**Matching a target Young's modulus within a set of crystals that contain oxygen**

Target: a Young's modulus of 184.9 GPa, within 9.0 GPa, among 9 crystals that contain oxygen. Each candidate is calculated in turn with PBEsol in the unnamed plane-wave code. Earlier calculations give the following values of volume per atom for the candidates.

```
candidate,structure,volume per atom (Å³)
AlGaO3,R3,9.5
MgZn4S4O,Imm2,17.8
NbVO4,I4_1md,10.8
Sr2NbBiO6,Amm2,22.9
TaNbAg2O6,R3,12.0
NaMgBO3,C2/c,10.0
ScI3O9,P6_3,15.3
TaAlO4,I4_1/amd,10.6
Y3MgO,Pm-3m,21.8
```

The choice was guided by earlier results for crystals that contain oxygen: where the volume per atom is larger, the Young's modulus is mostly lower. The search starts with Sr2NbBiO6, for which a Young's modulus of 29.2 GPa is obtained. Too low. Next comes ScI3O9, whose volume per atom is smaller (15.3 Å³). Result: 44.8 GPa. Since the last value falls short of the target, a candidate with a smaller volume per atom is chosen. NaMgBO3 (10.0 Å³) gives 90.8 GPa. Below target, so the next candidate has a smaller volume per atom: AlGaO3 at 9.5 Å³, giving 273.2 GPa. The search is closed with no result. The results and the guiding rule place the volume per atom of the wanted crystal between 9.5 Å³ and 10.0 Å³. None of the candidates not yet tried has a volume per atom in that range. The closest was AlGaO3, with 273.2 GPa.